Searching over the pressure for a wanted c-axis product of resistivity and mean free path of Y (hcp)

We look for the pressure at which Y (hcp) has a c-axis product of resistivity and mean free path of 5.8 ×10⁻¹⁶ Ω m². A result within 0.1 ×10⁻¹⁶ Ω m² of this counts as a match. All runs use PBEsol in the unnamed plane-wave code. Before we look for an answer, keep in mind that calculations can only be run at a fixed set of settings, namely 0, 1.5, 3 and 4.5 GPa.

Our first calculation is at 0 GPa, and the result is 6.2 ×10⁻¹⁶ Ω m².

A value that is too high at an extreme setting narrows the search a good deal: only the settings on one side are left. Following this, we move on to 1.5 GPa. The calculation gives 5.8 ×10⁻¹⁶ Ω m². We have reached 5.8 ×10⁻¹⁶ Ω m² within the tolerance, and the search ends here.